Finding the biaxial strain in the (001) plane that gives NaMgAs (P4/nmm) a chosen band gap

We want to find the biaxial strain in the (001) plane at which NaMgAs (P4/nmm) has a band gap of 0.885 eV, give or take 0.006 eV. To find it, we run PBE calculations in VASP. The available settings are limited to -2.4, -1.2, 0, +1.2 and +2.4 %.

Our first try is at -1.2 %, which gives 0.985 eV. That is too high, and a single run doesn't tell us which way to go, so a second run is made at +1.2 %. It gives 0.925 eV. From a straight line through the previous two runs, the estimate is about +2.8 %. The next run is at +2.4 %, as near to it as we can get, giving 0.888 eV. That is within the tolerance, so the search ends here.